Among 13 crystals of four elements, we look for a minimum direct gap of 0.46 eV, within 0.10 eV. Calculations with PBE in VASP handle one candidate at a time.

For each candidate, the mean nearest-neighbour distance comes from earlier calculations. They are listed below.

```
candidate,structure,mean nearest-neighbour distance (Å)
MgH4Cl2O2,C2/m,1.373
Cs4TaBiF12,P-3m1,2.304
BaLaScO4,I4mm,2.211
CdPbTeSe,Pmm2,2.829
CsScSO,Pmm2,2.384
Na6AsPSe8,P-4,2.571
Sn3PO4F3,R3,1.865
NaTi2BiO6,R3,1.976
MgZnCd2O4,P3m1,2.048
AlGaCdS4,P2,2.327
BaCaHf2O6,P4mm,2.177
ScTaPb2O6,Fm-3m,2.190
ZrTiPd2Sn2,P-4m2,2.723
```

In earlier results for crystals of four elements, those with a larger mean nearest-neighbour distance mostly had a smaller minimum direct gap. This rule shapes which candidate comes next.

The first calculation is for NaTi2BiO6. It yields 2.82 eV.

That is too high, so the next candidate should have a larger mean nearest-neighbour distance. The choice is Na6AsPSe8, whose mean nearest-neighbour distance is 2.571 Å. It gives 0.73 eV.

By a linear estimate, the target sits at a mean nearest-neighbour distance of about 2.648 Å. The best match left is ZrTiPd2Sn2, whose mean nearest-neighbour distance is 2.723 Å. The calculation gives 0.47 eV.

This crystal matches 0.46 eV closely enough. The search is over.